For AlGaAsP (R3m), the biaxial strain in the (11-20) plane giving a strain normal to the plane of -0.54 % within 0.06 % is located by calculations with LDA in CP2K. Runs can be performed at -1, -0.5, +0.5 and +1 %, and at no other setting.

A first calculation at +0.5 % gives -0.30 %.

It is known that a crystal that is stretched in a plane usually gets thinner across it. As the value was too high, the search moved to +1 %, and the result was -0.57 %. This is within the tolerance, and the search was stopped after two runs.